To determine which of 13 films with (11-20) faces that contain selenium has an ionisation energy of 5.170 eV (tolerance 0.050 eV), successive r2SCAN calculations were performed in GPAW, one candidate at a time.

The table below gives the band gap of every candidate as known from previous calculations.

```
candidate	crystal structure	film	band gap (eV)
Cd2SeS(11-20)	R-3m	7.8 Å	0.530
MgHgTeSe(11-20)	R3m	4.4 Å	2.473
Sn3TeSeS(11-20)	P3m1	4.2 Å	1.333
MgBeSe2(11-20)	P3m1	5.8 Å	3.285
Sn3TeSe2(11-20)	P-3m1	8.7 Å	0.922
Sn3Te2Se(11-20)	P-3m1	4.4 Å	1.218
Sn2TeSe(11-20)	R-3m	4.3 Å	1.244
GeSnTeSe(11-20)	R3m	10.5 Å	0.679
MgZn2Se3(11-20)	P3m1	6.1 Å	2.712
ZnCdTeSe(11-20)	R3m	6.4 Å	1.948
Pb2SeS(11-20)	R-3m	4.3 Å	1.920
HgSe(11-20)	wurtzite	8.9 Å	1.118
Zn2CdSeS2(11-20)	P3m1	5.9 Å	2.433
```

In previous work on films with (11-20) faces that contain selenium, crystals with a larger band gap were found for the most part to have a higher ionisation energy. This observation informed the order in which candidates were examined.

For the first candidate, MgBeSe2(11-20), the calculation gave 6.078 eV.

Since the value was too high, Pb2SeS(11-20) was calculated next, its band gap of 1.920 eV being smaller. The result was 4.976 eV.

A straight line through the last two results places the target at a band gap of about 2.160 eV. Of the remaining candidates, ZnCdTeSe(11-20) (1.948 eV) comes closest, and it gave 5.684 eV.

The search was therefore concluded without a match. The results, taken together with the guiding rule, place the band gap of the sought crystal between 1.920 eV and 1.948 eV, whereas no remaining candidate lies in that interval. Of the crystals examined, Pb2SeS(11-20) came nearest, with 4.976 eV.